Finding the thickness of a film with (001) faces that gives Pt (fcc) the mean nearest-neighbour distance we want

The question here is simple: which thickness of a film with (001) faces gives Pt (fcc) a mean nearest-neighbour distance of 2.720 Å, to within 0.002 Å? We answer it step by step with r2SCAN calculations in VASP. Runs are possible at 3.9, 5.9, 7.8 and 9.8 Å, and at no other settings in between or beyond these.

At 9.8 Å, the first run comes out at 2.759 Å. Our first run sat at one end of the range of settings, and the value it gave was too high. The only way forward is towards the other end, so we try 5.9 Å next and obtain 2.745 Å. We are getting closer, but not yet there. Going further, to 3.9 Å, gives 2.720 Å. At 3.9 Å the result is 2.720 Å, which meets the target of 2.720 Å. It took three runs.